Which of 12 crystals of space group Cmmm has a volume per atom of 28.45 Å³, within 0.70 Å³? The volume per atom is calculated with PBE in CP2K 2026.2 for one candidate at a time.

The following table gives the known mean atomic mass of every candidate.

```
candidate,mean atomic mass (u)
TiSi,37.98
NbSbSe4,88.43
La2ScTaO7,55.97
Na7InO4,28.31
Ge3SnTe4,105.88
CoPtRuSi6,58.18
TiTa3C4,79.85
HfSn2Pb3O9,78.77
Ge3SnO4,50.07
La2ScAl3O9,36.51
Ge3SnS4,58.10
Ge3SnSe4,81.56
```

The choice of candidates rests on earlier results for crystals of space group Cmmm: in these, a higher mean atomic mass usually comes with a larger volume per atom. La2ScAl3O9 is taken first, with a result of 10.64 Å³. This is too low, so a crystal with a higher mean atomic mass comes next: Ge3SnTe4, with a mean atomic mass of 105.88 u. It gives 28.85 Å³. This crystal meets the target, and the search ends after two runs.